A crystal with a longitudinal speed of sound of 3.525 km/s, to within 0.070 km/s, is to be found among 11 crystals of space group P3m1 that contain selenium. Each candidate is calculated in turn with PET-MAD-S 1.6 in UPET.

The mean atomic mass of each candidate is already known and is listed below.

| candidate | mean atomic mass (u) |
|---|---|
| ZnHgSeS | 94.3 |
| CdHg2Te2Se | 141.3 |
| Zn6Se5S | 68.3 |
| CdSnPbSe3 | 112.5 |
| ZnCdTeSe | 96.1 |
| MgHgTeSe | 107.9 |
| Zn2Cd2TeSe2S | 84.1 |
| Mg3Zn3Se2S4 | 46.3 |
| GeSn2Te2Se | 107.4 |
| Mg4TeSe2S | 51.9 |
| Hg4TeSe2S | 140.0 |

The choice was guided by earlier results for crystals of space group P3m1 that contain selenium, in which the longitudinal speed of sound is mostly lower where the mean atomic mass is higher.

First, Zn2Cd2TeSe2S is calculated, giving a longitudinal speed of sound of 3.835 km/s.

With the result too high, ZnCdTeSe is taken next, as its mean atomic mass of 96.1 u is higher. It gives 3.574 km/s.

The target of 3.525 km/s is met by ZnCdTeSe, with 3.574 km/s.